You wanted to know what strain along [11-20] under uniaxial stress brings the mean nearest-neighbour distance of MgCd2Te3 (P3m1) to 2.7906 Å, give or take 0.0005 Å. I ran PBEsol calculations in VASP 6.6.1 to find out. The set-up only allows runs at -2.4, -1.2, 0, +1.2 and +2.4 %, so I can't check any intermediate values.

Starting at 0 %, I obtained 2.7996 Å. So far the value had come out too high. As stretching a crystal usually moves its atoms apart, the sensible next step was -2.4 %, and that run gave 2.7909 Å. That falls within the tolerance, so no further runs were needed.